Which biaxial strain in the (001) plane gives TaSiAs (P4/nmm) a volume per atom of 16.00 Å³, within 0.02 Å³? Calculations with r2SCAN in VASP will tell us. Here the choice is fixed in advance: a run is possible at -0.5, 0, +0.5 and +1 % and at no other setting.

Our first run is at +0.5 %, and it returns 16.23 Å³. With the value too high, and given that stretching a crystal usually gives it more volume, the next setting to try is 0 %. It gives 16.11 Å³. If the change were linear, the target would be at about -0.46 %. Nearest to that is -0.5 %, and the run there gives 15.99 Å³. Close enough to 16.00 Å³, and the search ends after three runs.